# Determination of the share of Mn replaced by Mg yielding a specified density of states near the Fermi level for MnNi2Sn (Heusler)

Calculations with PBE in VASP were used to find the share of Mn replaced by Mg at which MnNi2Sn (Heusler) attains a density of states near the Fermi level of 0.663 states/eV per atom, within 0.006 states/eV per atom. Runs are restricted to the settings 0, 25, 50, 75 and 100 %.

At 50 %, the first calculation yielded 0.583 states/eV per atom. As the value was too low and the direction of change was not yet known, a second run was made at 0 %. It gave 0.661 states/eV per atom. The value agrees with the target of 0.663 states/eV per atom within the tolerance, and the search was therefore stopped after two runs.